Which of 14 crystals of two elements has a density of 3.15 g/cm³, within 0.20 g/cm³? I calculate the density candidate by candidate with LDA in CP2K 2026.2. Known beforehand is the mean atomic mass of each candidate, as listed here:

| candidate | structure | mean atomic mass (u) |
|---|---|---|
| TlBr | rock salt | 142.1 |
| CdTe | zinc blende | 120.0 |
| InAs | zinc blende | 94.9 |
| Al2Cu | P4/mmm | 39.2 |
| BSb | I4/mmm | 66.3 |
| SnO | wurtzite | 67.4 |
| SiGe7 | P3m1 | 67.1 |
| Bi2Te3 | R-3m | 160.2 |
| SbI3 | P-31m | 125.6 |
| ZnSe2 | CdI2 type | 74.4 |
| SiC | Cc | 20.0 |
| LaBi3 | Cu3Au type | 191.5 |
| AsI3 | P-31m | 113.9 |
| CaF2 | rutile | 26.0 |

For crystals of two elements, earlier results show the mean atomic mass and the density mostly rising together: a higher mean atomic mass, a higher density. I choose the candidates with this in mind.

1. My first calculation is for SnO. It gives 5.86 g/cm³.
2. The last value is too high. I continue with SiC, whose mean atomic mass of 20.0 u is lower, and get 3.16 g/cm³.

This crystal is the one I was looking for, so the search ends here.